Selecting from crystals of space group I-4m2 by maximum zone-centre phonon frequency without LO shift

The aim is to find, among 10 crystals of space group I-4m2, one with a maximum zone-centre phonon frequency without LO shift of 536 cm⁻¹ (tolerance 20 cm⁻¹). Each candidate is calculated in turn with PET-OMat-S in UPET 0.3.1. Candidates and their mean atomic mass, known beforehand:

```
candidate   mean atomic mass (u)
Li2FeCuO4                   24.7
Al2InSb2N                   71.1
Ge4Sn                       81.8
B3PN2                       15.2
SrMgTa2N4                   66.2
ZrCoNiSi2                   53.0
NbAl2Ru                     62.0
VMoC                        53.0
TiGa2Ag                     73.8
Cd2HgTe2Se                 126.6
```

Earlier results show that, for crystals of space group I-4m2, the maximum zone-centre phonon frequency without LO shift is mostly lower when the mean atomic mass is higher. This guides which candidate comes next. The search begins with NbAl2Ru, at 348 cm⁻¹. Below the target, hence ZrCoNiSi2 next, whose mean atomic mass of 53.0 u is lower. Result: 483 cm⁻¹. Too low. Next is Li2FeCuO4, with the lower mean atomic mass of 24.7 u, giving 541 cm⁻¹. The target, 536 cm⁻¹, is met within tolerance, so the search ends with this crystal after three runs.